## Reaching a set mean nearest-neighbour distance in LaS (rock salt) by changing the share of S replaced by Se

Target: a mean nearest-neighbour distance of 2.954 Å for LaS (rock salt), with a tolerance of 0.005 Å. We vary the share of S replaced by Se and calculate each case with PET-OMAD-S in UPET 0.3.1. Any run has to use one of 0, 25, 50, 75 and 100 %. Settings in between are not available.

At 100 % the result is 3.010 Å.

The first run used an end of the available range and gave a value above the target. Only settings on one side remain, so 75 % is run next. It gives 2.991 Å.

The linear estimate from the last two runs is about 26 %. The nearest setting we can use is 25 %: 2.930 Å.

Drawing a line through the last two points puts the target near 45 %. We take 50 %, the closest option, and get 2.954 Å.

That lands within the tolerance around the target 2.954 Å, and we stop.